# Screening crystals of space group P2_1 that contain germanium for a target formation energy

To find which of 14 crystals of space group P2_1 that contain germanium has a formation energy of -0.239 eV/atom within 0.020 eV/atom, I calculated the formation energy for one candidate at a time with PBEsol in Quantum ESPRESSO. The table below gives the known mean atomic mass of each candidate.

```
candidate	mean atomic mass (u)
NiPtSiGe	89
Ru2SiGe	76
Co4Si3Ge	49
SiGeAs2O	53
CoIrGe2	99
CoNiSiGe	55
CoPdSiGe	67
CoPtSiGe	89
Ni2SiGe	55
RuMoGe2	86
CoRuSiGe	65
NiRuGe2	76
Zn2SiGeN4	36
Ba2SiGeO6	47
```

Among crystals of space group P2_1 that contain germanium, a higher mean atomic mass has mostly gone together with a higher formation energy in earlier results, and we can use that to pick candidates.

The first candidate is CoPdSiGe, and its formation energy comes out at -0.351 eV/atom. Too low. A higher mean atomic mass should help, so NiRuGe2 is next, with a mean atomic mass of 76 u, and it gives -0.328 eV/atom. That is too low, so the next candidate should have a higher mean atomic mass: RuMoGe2, with 86 u. It gives -0.231 eV/atom. So this crystal is the one, found after three runs.